**Screening crystals that contain cobalt by formation energy**

Among 13 crystals that contain cobalt, which one reaches a formation energy of -0.393 eV/atom, within 0.020 eV/atom? We calculate the formation energy with MACE-MPA-0 in MACE 0.3.16, candidate by candidate.

The following table lists the mean nearest-neighbour distance of the candidates. All values come from earlier calculations.

| candidate | structure | mean nearest-neighbour distance (Å) |
|---|---|---|
| Co2NiSi6 | C2/m | 2.32 |
| Fe3CoNi6Pt2 | Pm | 2.53 |
| Co3NiSi4 | P2_1 | 2.32 |
| AlCoCu | half-Heusler | 2.40 |
| Co2PdSi6 | Immm | 2.34 |
| Co3Pt | Cu3Au type | 2.59 |
| FeCo2Ni3 | C2/m | 2.47 |
| HfAl8Co4 | I4/mmm | 2.52 |
| CoIr5Si2Ge | Pm | 2.37 |
| AlFeCo2 | P4/mmm | 2.46 |
| CoIrSiGe | Pmn2_1 | 2.37 |
| Li4Co3MoP4 | Amm2 | 2.37 |
| Al6Co | C2/m | 2.58 |

Earlier results on crystals that contain cobalt help here. Where the mean nearest-neighbour distance is larger, the formation energy is mostly higher. The next candidate is chosen on this basis.

We start with Co3NiSi4. The result is -0.581 eV/atom. The result is too low. AlCoCu has a larger mean nearest-neighbour distance, namely 2.40 Å. It comes out at 0.203 eV/atom. Linear estimate from the last two results: mean nearest-neighbour distance about 2.34 Å. Closest remaining candidate Co2PdSi6 (2.34 Å) gives -0.390 eV/atom. This is the crystal we were looking for. Its result matches the target, -0.393 eV/atom.